**Candidate selection for a required effective hole mass among crystals of space group P4/mmm**

The task is to find which of 14 crystals of space group P4/mmm has an effective hole mass of 1.45 mₑ, to within 0.06 mₑ. The effective hole mass is calculated for one candidate at a time with r2SCAN in VASP. Values of band gap from earlier calculations are available for all candidates and are given here.

```
candidate   band gap (eV)
Zr3SnPb2O9          2.542
Sr3Zr2PbO9          1.588
Sr2SiGeO6           1.877
CsPbBrCl2           2.142
MgTiAl2O6           0.626
Ba3ZrSn2O9          2.226
NaAgSe              0.419
KScSn2O6            2.291
KYSn2O6             2.335
CsSnI2Cl            0.473
SrCaTe2             2.058
KHf2BiS6            0.487
BaPbO2              0.936
Cs2CaV4O12          2.823
```

Among crystals of space group P4/mmm, a larger band gap has generally gone with a larger effective hole mass in earlier results, and the search is steered accordingly. First candidate: KYSn2O6, giving an effective hole mass of 1.62 mₑ. The value exceeds the target. We therefore moved to CsPbBrCl2, whose band gap is smaller at 2.142 eV, and obtained 0.20 mₑ. The last two results, joined by a straight line, point to a band gap of about 2.312 eV. KScSn2O6, with 2.291 eV, is the closest remaining candidate and gives 1.47 mₑ. That matches the target of 1.45 mₑ, so this is the crystal being looked for.